## Which of the crystals of space group I4/mmm meets a set mean nearest-neighbour distance

The target was a mean nearest-neighbour distance of 2.1779 Å, within 0.0300 Å, among 16 crystals of space group I4/mmm. Calculations used PBEsol in GPAW 26.7.0, one candidate at a time.

The table below gives the known mean atomic mass of every candidate.

| candidate | mean atomic mass (u) |
|---|---|
| Ba2IrO4 | 75.8 |
| Cu2Pt2TeS3 | 92.6 |
| Rb3YF6 | 45.9 |
| Na2MnF4 | 25.3 |
| HfCr2N3 | 54.1 |
| Ta2V | 137.6 |
| YPd2Si2 | 71.6 |
| AlFe2Mo | 58.7 |
| CeAg2Si2 | 82.4 |
| FeP | 43.4 |
| CoNi3 | 58.8 |
| AgTeSe2 | 98.4 |
| TaAs2 | 110.3 |
| ZrMo2CN2 | 53.9 |
| Nb4N3 | 59.1 |
| Sr4Sc2TaNbO12 | 45.3 |

Among crystals of space group I4/mmm, a higher mean atomic mass had mostly gone with a larger mean nearest-neighbour distance in earlier results. The search used this as a guide, within crystals of space group I4/mmm only. The search began with ZrMo2CN2, which gave 2.1217 Å. Below target, so the search moved to a higher mean atomic mass: Nb4N3 (59.1 u) gave 2.1518 Å. With this result inside the tolerance, the crystal was identified and no further candidates were examined. The search used two runs.